## Strain along [0001] under uniaxial stress as a route to a target mean nearest-neighbour distance in Mg5ZnTe6 (P-31m)

The question here is the strain along [0001] under uniaxial stress at which Mg5ZnTe6 (P-31m) attains a mean nearest-neighbour distance of 2.9066 Å, within 0.0008 Å, and it is answered by calculations with PBEsol in the unnamed plane-wave code. Runs could be performed at -2, -1, 0, +1 and +2 % and at no other settings.

To begin with, a run at -1 % gives 2.9104 Å.
Here the value was too high, and stretching a crystal usually moves its atoms apart. The next setting chosen on that basis was -2 %, giving 2.9068 Å.
That result is within the tolerance, and no further runs were needed.